**Finding the share of As replaced by P at which Al2SbAs (R3m) reaches a target volume per atom**

To find out at which share of As replaced by P the volume per atom of Al2SbAs (R3m) equals 25.3 Å³ to within 0.1 Å³, a series of PET-MAD-S 1.6+D3(BJ) calculations was run in UPET. Only the settings 0, 33.3, 66.7 and 100 % were available for the runs.

I started with a run at 100 %, which gives 24.4 Å³. A value below the target was obtained in the first run, which used a setting at one end of the range. The search is therefore continued on the one remaining side, with 66.7 %. The result is 24.9 Å³. Drawing a straight line through the last two results, the target would be reached at about 40 %. The closest setting available is 33.3 %, and it gives 25.3 Å³. That is within the tolerance, so this run concluded the search.